The goal is to find the pressure at which the lattice parameter a for PbO2 (rutile) comes to 4.9496 Å, within 0.0040 Å. I ran r2SCAN calculations in GPAW at several settings. Runs are limited to 0, 1.5, 3 and 6 GPa, and no other settings are available.

At 0 GPa, the first calculation comes out at 4.9761 Å.

As the value is too high and pressure usually shortens the lattice parameters, the search shifts to 3 GPa. That run gave 4.9282 Å.

A straight-line fit to the last two runs points to about 1.7 GPa. The nearest setting is 1.5 GPa, with a result of 4.9513 Å.

Good enough, as it's inside the tolerance, and the search ends there.